# Which share of Sb replaced by As gives AlGa2Sb3 (Cm) the density we want?

The task is to find the share of Sb replaced by As at which AlGa2Sb3 (Cm) has a density of 4.868 g/cm³, within 0.020 g/cm³. I use PBEsol in VASP for the calculations. For this exercise, runs are possible at 0, 33.3, 66.7, 83.3 and 100 % only.

My first run, at 66.7 %, gives 4.914 g/cm³.

I am above the target and do not yet know in which direction to go. At 83.3 % I get 4.836 g/cm³. Neither 66.7 % nor 83.3 % gives a result within the tolerance, although they are neighbours and 4.868 g/cm³ lies between their results. There is no setting in between to try. The closest is 83.3 %, at 4.836 g/cm³, and a straight line between the two results suggests about 76 %.